Screening crystals that contain hafnium for a wanted value of the density

The density is to be calculated with AM05 in SIESTA, one crystal at a time, until one of 12 crystals that contain hafnium is found with a value of 5.8 g/cm³, within 0.2 g/cm³.

The following table lists the candidates with their mean atomic mass, which is known beforehand.

```
candidate	mean atomic mass (u)
Hf2NbWGe8 (Pmmm)	101
Y2Zr3Hf2Ti (Fmm2)	107
HfGe3F10 (Pmmm)	42
HfSnO4 (Cmmm)	60
HfTiNbN3 (P3m1)	60
HfNbW2O8 (P2/m)	64
ZrHfSiGeO8 (Pmmm)	42
HfSiO4 (P-4m2)	45
Hf5N5O2 (C2/m)	83
ZrHfW2O8 (P2/m)	64
ZrHfC2 (I4_1/amd)	73
HfTi3O8 (Immm)	38
```

Among crystals that contain hafnium, a higher mean atomic mass has mostly gone together with a higher density in earlier results. The search uses this as a guide. HfSiO4 is calculated first, and its density is 7.6 g/cm³. Since the value is too high, the next crystal should have a lower mean atomic mass. The choice is HfGe3F10, at 42 u, and it yields 5.9 g/cm³. With this the search is complete. This crystal meets the target of 5.8 g/cm³ within the tolerance.